## How I found the share of W replaced by Nb for a chosen density of states near the Fermi level in W2SeS3 (P3m1)

Here the goal is a density of states near the Fermi level of 0.377 states/eV per atom for W2SeS3 (P3m1), to within 0.020 states/eV per atom, by adjusting the share of W replaced by Nb. I did the calculations with PBE+D3(BJ) in GPAW 26.7.0. For this I'm restricted to runs at 25, 50, 75 and 100 %.

My first run was at 75 %, which gives 0.541 states/eV per atom. That is too high, and one run doesn't tell me which way to go, so I made a second run at 100 %. It gives 0.691 states/eV per atom. From a linear estimate on the last two runs, the target should be at about 48 %. I went with 50 %, the nearest option, and it gives 0.390 states/eV per atom. Since this is within the tolerance, I ended the search here.

If it helps, all the runs mentioned above are collected below, oldest first.

<table>
<tr><th>share replaced (%)</th><th>DOS within 0.4 eV of the Fermi level (states/eV per atom)</th></tr>
<tr><td>75</td><td>0.541</td></tr>
<tr><td>100</td><td>0.691</td></tr>
<tr><td>50</td><td>0.390</td></tr>
</table>